Problem: at which biaxial strain in the (010) plane does the in-plane stress of ZrHf2TiSi4 (Pm) reach -5.019 GPa, to within 0.400 GPa? We answer this with PBE calculations in VASP. Keep in mind that calculations are available only at -1.6, -0.8, +0.8 and +1.6 %, so the answer has to be one of these settings.

The first run, at -0.8 %, gives -2.282 GPa. So far the result is too high. Recall that more stretching needs more tensile stress. Following that, we try -1.6 % next and obtain -4.754 GPa. The result lies within the tolerance, and we are done.